The aim is to find, among 13 crystals of three elements, a crystal with a net spin moment per atom of 0.925 μB within 0.040 μB. Candidates are calculated one after another with vdW-DF-cx in SIESTA. Structural relaxation was done beforehand, with PBE. Earlier calculations give the density of states near the Fermi level for every candidate, as shown in the table.

```
candidate	DOS within 0.2 eV of the Fermi level (states/eV per atom)
Mn3Co3Ge2 (Amm2)	1.14
Co2NiRu3 (P-3m1)	1.40
CoNiPt (P2/m)	1.19
Co3NiB2 (Fmm2)	1.22
AlCoCu2 (Cmmm)	0.68
MnCoB8 (P2/m)	0.41
TiFe3O6 (R3)	0.61
BaMnGe (P4/nmm)	0.48
CoNi3Pd2 (Amm2)	1.40
Mn3Co2Ni (P-3m1)	0.75
CoNiPt (Imm2)	1.00
Co5NiRu (Cm)	1.49
Mn3Ni3Ge2 (Amm2)	1.00
```

The choice here is guided by earlier results for crystals of three elements: a higher density of states near the Fermi level mostly comes with a larger net spin moment per atom.

1. Calculating AlCoCu2 first gives a net spin moment per atom of 0.340 μB.
2. This is too low, so a crystal with a higher density of states near the Fermi level is tried next: CoNiPt (Imm2), whose density of states near the Fermi level is 1.00 states/eV per atom. It gives 0.934 μB.

This is the crystal that was sought, and no further candidates need to be checked.